I want to find which of 16 films that contain tin has an electron affinity of 4.159 eV, within 0.100 eV. I calculate the electron affinity for one candidate at a time with PBEsol in VASP.

Here is the mean nearest-neighbour distance of each candidate, as known from earlier work:

```
candidate	crystal structure	film	mean nearest-neighbour distance (Å)
MgSnS2(001)	–	10 Å, Sn at the surface	2.58
Sn2TeS(010)	Cm	8.5 Å	2.72
SnPb2Te2Se(10-10)	P-3m1	15.4 Å	2.99
Zr3Sn2O10(100)	–	9 Å, Sn at the surface	2.08
SnSiO4(100)	I-4	5.3 Å	1.71
Cs2SnBrCl5(100)	I4mm	3.7 Å	2.69
SnO2(001)	P4_2/mnm	8.0 Å	2.01
Mg10Zn3Sn2O15(100)	–	13 Å, Sn at the surface	2.03
Sn2SeS(100)	Pmn2_1	6.2 Å	2.56
VSnO4(100)	Cmmm	6.5 Å	1.88
Ag3SnP7(010)	P2_1/m	16.5 Å	2.28
MgSnO2(010)	P2_1/m	7.0 Å	2.02
Sn2Sb2Te5(010)	Cm	6.2 Å	2.84
Hf3Sn3S10O2(110)	–	8 Å, O at the surface	2.32
BaAg2SnS4(010)	I222	10.7 Å	2.49
BaSnPbO4(001)	–	13 Å, Pb at the surface	2.23
```

For films that contain tin, earlier results suggest that when the mean nearest-neighbour distance is larger, the electron affinity is mostly smaller. That guides my next pick. First run: VSnO4(100), with an electron affinity of 6.154 eV. To bring the value down I chose Cs2SnBrCl5(100), whose mean nearest-neighbour distance of 2.69 Å is larger. Its result is 3.995 eV. The linear estimate from the last two results is a mean nearest-neighbour distance of about 2.63 Å. The closest remaining candidate is MgSnS2(001), at 2.58 Å, which gives 3.662 eV. I expected MgSnS2(001) to come closer, but it moved away. The mean nearest-neighbour distance does not tell the whole story. To bring the value up I chose Hf3Sn3S10O2(110), whose mean nearest-neighbour distance of 2.32 Å is smaller. Its result is 5.121 eV. A straight line through the last two results puts the target at a mean nearest-neighbour distance of about 2.49 Å. Among those left, BaAg2SnS4(010) comes nearest (2.49 Å), and it gives 4.164 eV. Close enough to 4.159 eV. This is the one.